This section determines, by calculation with LDA in GPAW 26.7.0, the biaxial strain in the (10-10) plane that gives ZrGe2SnO6 (R3m) an effective electron mass of 0.706 mₑ to within 0.005 mₑ. The crystal structures had previously been relaxed with PBEsol. At settings other than -1, 0, +1 and +2 %, no runs could be done.

The first run, at 0 %, gives 0.734 mₑ.

As the value is too high and its dependence on the setting is not yet known, a second calculation is performed at +2 %. It yields 0.803 mₑ.

Drawing a straight line through the two most recent results gives an estimate of about -0.8 %. At the nearest available setting, -1 %, the value is 0.706 mₑ.

This lies within the tolerance, and the search ends after three runs.

The runs described above are listed below in the order in which they were carried out.

```
strain (%),electron mass (mₑ)
0,0.734
2,0.803
-1,0.706
```